Search of crystals of three elements for a wanted transverse speed of sound

Which of these 12 crystals of three elements has a transverse speed of sound of 1.98 km/s, give or take 0.10 km/s? One candidate at a time, MACE-MPA-0 calculations in MACE 0.3.16 answer that. For each candidate, the volume per atom is available from earlier calculations:

<table>
<tr><th>candidate</th><th>structure</th><th>volume per atom (Å³)</th></tr>
<tr><td>Nb2AsP3</td><td>Cm</td><td>16.44</td></tr>
<tr><td>Cd4SeS3</td><td>Pm-3m</td><td>21.58</td></tr>
<tr><td>PrPd2Sb2</td><td>I4/mmm</td><td>23.00</td></tr>
<tr><td>TiTa3Co8</td><td>P-4m2</td><td>12.67</td></tr>
<tr><td>Zr7NiSi8</td><td>Pm</td><td>17.22</td></tr>
<tr><td>Mg3Se2S</td><td>I-4m2</td><td>25.85</td></tr>
<tr><td>GePb3C2</td><td>C222_1</td><td>22.72</td></tr>
<tr><td>Pt6SiGe3</td><td>C2/m</td><td>16.07</td></tr>
<tr><td>GeSn2C</td><td>P3m1</td><td>22.21</td></tr>
<tr><td>Sc3InN4</td><td>Pm-3m</td><td>11.82</td></tr>
<tr><td>AlIn5N6</td><td>P31m</td><td>15.05</td></tr>
<tr><td>ZrHf5C6</td><td>C2/m</td><td>12.68</td></tr>
</table>

To pick the next candidate, it helps that earlier results for crystals of three elements show the transverse speed of sound mostly falling as the volume per atom rises: a larger volume per atom tends to mean a lower transverse speed of sound.

First up is Nb2AsP3, which gives 3.60 km/s.

With the last result too high, PrPd2Sb2 follows (volume per atom 23.00 Å³, which is larger), and it gives 1.61 km/s.

From a linear estimate, the target should be near a volume per atom of 21.78 Å³. Among the remaining crystals, Cd4SeS3 (21.58 Å³) is closest and gives 2.24 km/s.

A straight line through the last two results puts the target at a volume per atom of about 22.17 Å³. Of those left, GeSn2C comes nearest (22.21 Å³), and it gives 1.99 km/s.

Close enough: this is the crystal that was wanted.